# Crystals of space group R3m with a prescribed volume per atom

Among 13 crystals of space group R3m, the one sought has a volume per atom of 31.4 Å³, allowing 0.8 Å³. Its volume per atom is obtained candidate by candidate with r2SCAN in VASP.

The mean atomic mass of each candidate is already known:

| candidate | mean atomic mass (u) |
|---|---|
| SrTiO3 | 36.70 |
| ZnAlPS | 38.85 |
| Si3Ge3Pb2C2 | 74.06 |
| ZrNbPb2O6 | 69.45 |
| Sn4S7O | 59.60 |
| Cd4HgS5 | 81.05 |
| MgZn4S5 | 44.61 |
| Ti4Co7Si3Ge3 | 53.30 |
| NbMoCN | 53.72 |
| GaAgTe2 | 108.20 |
| NaTiO2 | 25.71 |
| In5As4P | 90.48 |
| InCdAsTe | 107.44 |

Among crystals of space group R3m, a higher mean atomic mass has mostly gone with a larger volume per atom in earlier results, and the search uses this to choose. Si3Ge3Pb2C2 comes first. Its volume per atom is 20.0 Å³. The value is below the target. A candidate with a higher mean atomic mass, GaAgTe2 at 108.20 u, gives 31.3 Å³. This crystal matches the target of 31.4 Å³ and is the one that was looked for. The search ends after two runs.